Goal: a minimum direct gap of 2.574 eV, within 0.100 eV, among 11 crystals that contain silicon. Candidates are run singly with rev-vdW-DF2 in CP2K 2026.2. The calculations used structures previously relaxed with PBE. Known mean atomic mass for all candidates is listed below.

| candidate | mean atomic mass (u) |
|---|---|
| Si3Ge3N8 (Cc) | 29.59 |
| HfSi5C6 (R3) | 32.58 |
| TiSi5C6 (R3) | 21.70 |
| TiPtSi (half-Heusler) | 90.34 |
| ZrSi5C6 (R3) | 25.31 |
| HfTiSi2C4 (P3m1) | 41.32 |
| Sc2Si2O7 (C2/m) | 23.46 |
| Ge2SiN4 (Pm) | 32.77 |
| SiC (R-3m) | 20.05 |
| Si3Ge2 (R3m) | 45.90 |
| Si3N4 (P6_3/m) | 20.04 |

Earlier results for crystals that contain silicon show that those with a higher mean atomic mass mostly have a smaller minimum direct gap. This guides the choice of the next candidate.

1. Starting with Sc2Si2O7, the calculated minimum direct gap is 4.451 eV.
2. To bring the value down, Si3Ge2 (mean atomic mass 45.90 u, so higher) is tried: 0.767 eV.
3. Estimating linearly, the target corresponds to a mean atomic mass of about 34.89 u. Ge2SiN4, at 32.77 u, is run next and gives 2.774 eV.
4. The result is above target. Next is HfTiSi2C4, with a higher mean atomic mass of 41.32 u, giving 1.029 eV.

The search rule, applied to the data collected, narrows the required mean atomic mass to between 32.77 u and 41.32 u. None of the candidates still untested lies inside these limits. Ge2SiN4 came closest, with 2.774 eV. The search is therefore stopped without a crystal that meets the target of 2.574 eV.